We ask which of 13 crystals of three elements has a minimum direct gap of 1.168 eV, within 0.060 eV. We compute the minimum direct gap for one candidate at a time with WC in GPAW.

Previous calculations provide the volume per atom for all candidates. The table below collects them.

| candidate | volume per atom (Å³) |
|---|---|
| SrAg2Se2 (P-3m1) | 23.815 |
| CdPbSe2 (Pmn2_1) | 26.235 |
| TiNiSi (half-Heusler) | 14.065 |
| ZnSiP2 (I-42d) | 18.754 |
| ScPdP (half-Heusler) | 17.441 |
| PbAs2O6 (P-31m) | 12.807 |
| TaAlO4 (Cmmm) | 10.405 |
| Al4SbP3 (Amm2) | 22.445 |
| Cd2HgF6 (P-3m1) | 13.378 |
| Zn3CdS4 (P3m1) | 20.492 |
| AlInAs2 (P-4m2) | 25.320 |
| Al3SbAs2 (P3m1) | 24.904 |
| YGa2N3 (Immm) | 11.252 |

In earlier results for crystals of three elements, a larger volume per atom usually accompanies a smaller minimum direct gap. Candidates are chosen with this in mind.

We compute PbAs2O6 first and obtain 2.522 eV. The value lies above the target, so we move to a larger volume per atom. Al3SbAs2 has 24.904 Å³ and gives 0.687 eV. A linear estimate from the last two results suggests a volume per atom near 21.733 Å³. The closest remaining candidate is Al4SbP3, with 22.445 Å³. Its result is 0.449 eV. Al4SbP3 departs from the expected trend. Its result lies further from the target. Other factors besides the volume per atom must matter. Since the value is below the target, we try ScPdP, with a smaller volume per atom of 17.441 Å³. This gives 1.118 eV. The search is complete after four runs, as this crystal meets the target within the tolerance.